For ScGaIn2N4 (P3m1), the question is which pressure brings the lattice parameter c to 11.022 Å, within 0.010 Å. This is answered by calculations with PET-OMAD-S+D3(BJ) in UPET. Runs are limited to 0, 2.5, 5, 7.5 and 10 GPa, and no intermediate settings are available.

Starting at 5 GPa, we obtain 10.916 Å. Physically, pressure usually shortens the lattice parameters. As the value so far is too low, the next run was made with 0 GPa, which yields 11.026 Å. The result is within the tolerance of the target value, so no further runs are needed. Interpolated between the calculated points, 11.022 Å is reached at about 0.18 GPa.